In this protocol the density of states near the Fermi level of 11 films that contain zirconium is calculated one crystal after the other with PBE in VASP until one of them reaches 1.5 states/eV per atom within 0.1 states/eV per atom. Values of the mean nearest-neighbour distance from earlier calculations are available for all candidates and are listed below.

\begin{tabular}{lrrr}
\hline
candidate & crystal structure & film & mean nearest-neighbour distance (Å) \\
\hline
Zr4Hf2C3N3(100) & C2/m & 9.8 Å & 2.1990 \\
ZrPtSi2(010) & Pmn2\_1 & 11.6 Å & 2.5216 \\
Zr2Zn(100) & I4/mmm & 6.6 Å & 2.9176 \\
ZrHfWN3(010) & Imm2 & 4.5 Å & 2.1683 \\
ZrTi5N6(100) & C2/m & 13.0 Å & 2.0963 \\
ZrWTe8(100) & P422 & 19.8 Å & 2.8729 \\
ZrHfN(010) & Cmmm & 15.4 Å & 2.2331 \\
Zr3Al(111) & – & 8 Å, Al at the surface & 3.0203 \\
Zr2NiSi(001) & – & 8 Å, Si at the surface & 2.5922 \\
ZrTiC2(010) & Pmmn & 6.8 Å & 2.1991 \\
ZrWN2(11-20) & P-6m2 & 5.5 Å & 2.1243 \\
\hline
\end{tabular}

For films that contain zirconium, earlier results indicate that a larger mean nearest-neighbour distance mostly comes with a higher density of states near the Fermi level, so the next candidate is picked accordingly. We begin with ZrPtSi2(010), and the calculation gives 0.4 states/eV per atom. This is too low, so the next candidate should have a larger mean nearest-neighbour distance. We choose Zr3Al(111), whose mean nearest-neighbour distance is 3.0203 Å, and obtain 1.8 states/eV per atom. By a straight line through the last two results, the target lies near a mean nearest-neighbour distance of 2.9134 Å. Zr2Zn(100) comes closest among the rest (2.9176 Å) and gives 1.5 states/eV per atom. With this value inside the tolerance, the crystal sought has been found, and the search ends after three runs.